Using LDA in GPAW, the effective electron mass was computed candidate by candidate to find, among 9 crystals that contain sulfur, one at 0.797 mₑ within 0.020 mₑ. All calculations used structures previously relaxed with rev-vdW-DF2. Values of the minimum direct gap from earlier calculations were available for all candidates and are given below.

| candidate | structure | minimum direct gap (eV) |
|---|---|---|
| SiSnS2F2 | Pmn2_1 | 1.67 |
| Ge8Te2Se3S3 | Pm | 0.32 |
| Sn2SeS3 | P3m1 | 0.89 |
| CdSnP2S6 | R-3 | 1.36 |
| Ge3SnAsS2Cl | Pm | 0.59 |
| Sn8Te2Se3S3 | Pm | 0.44 |
| SrSnS3 | R3m | 0.58 |
| SrSiS2F2 | Pmn2_1 | 2.54 |
| Pb8Te2Se3S3 | Pm | 0.35 |

Previous results on crystals that contain sulfur showed the minimum direct gap and the effective electron mass mostly rising together, those with a larger minimum direct gap having a larger effective electron mass. This guided the search.

For Sn8Te2Se3S3, calculated first, the effective electron mass came out as 0.191 mₑ.

As the result was too low, SiSnS2F2 followed, with a larger minimum direct gap of 1.67 eV. It gave 0.975 mₑ.

A linear estimate from the last two results indicated a minimum direct gap of about 1.39 eV. The nearest remaining candidate, CdSnP2S6 (1.36 eV), yielded 0.470 mₑ.

The interval from 1.36 eV to 1.67 eV in minimum direct gap was indicated by the results and the search rule as the location of the wanted crystal. No untried candidate lay within it, so the search was closed. The closest computed value was that of SiSnS2F2, 0.975 mₑ.